We searched for the biaxial strain in the (010) plane that brought the Fermi velocity of MnFe3 (Pmm2) to 3.04 ×10⁵ m/s, within 0.01 ×10⁵ m/s, using PW91 calculations in FLEUR. The crystal structures had been relaxed beforehand with PBEsol. The available settings were -1.6, -0.8, 0, +0.8 and +1.6 %, and no runs were made at other values.

Starting at 0 %, the calculation returned 3.08 ×10⁵ m/s. This came out too high, but one run alone did not show the direction, so a second run followed at -1.6 %, giving 3.16 ×10⁵ m/s.

The last two runs, joined by a straight line, pointed to about +0.80 %. The next run was therefore made at +0.8 %, the nearest available setting, and gave 3.04 ×10⁵ m/s. That result was close enough to 3.04 ×10⁵ m/s, so the search stopped after three runs.